Selecting one of the films that contain strontium by its surface energy

A surface energy of 0.304 J/m², within 0.030 J/m², is sought among 9 films that contain strontium. Candidates are calculated one after another with SevenNet-0 in SevenNet. The mean nearest-neighbour distance of every candidate is known from earlier calculations. It is listed in the following table.

```
candidate         crystal structure    film  mean nearest-neighbour distance (Å)
SrCaPBr(110)                 P4/mmm   9.2 Å                               2.9684
SrS(110)                  rock salt  12.7 Å                               2.9367
Sr4Sb2O(100)                 I4/mmm   7.5 Å                               2.8409
SrCa3(111)               Cu3Au type  12.9 Å                               3.9012
Sr2ScBiO6(11-20)                R-3   5.8 Å                               2.1168
BaSrI2F2(010)                P2_1/m   9.1 Å                               2.6827
Sr2HfSnO6(100)                 I4/m   5.7 Å                               2.1008
SrCa4O5(010)                   C2/m   5.1 Å                               2.3152
Sr3SiO(001)                    Pnma   7.0 Å                               2.6241
```

Earlier results for films that contain strontium show that those with a larger mean nearest-neighbour distance mostly have a lower surface energy. This trend guided the choice of candidates.

SrCa3(111) is calculated first. Its surface energy comes out as 0.200 J/m².

This lies below the target. A smaller mean nearest-neighbour distance is needed. SrCaPBr(110) has 2.9684 Å and gives 0.298 J/m².

The crystal meets the condition. The search took two runs.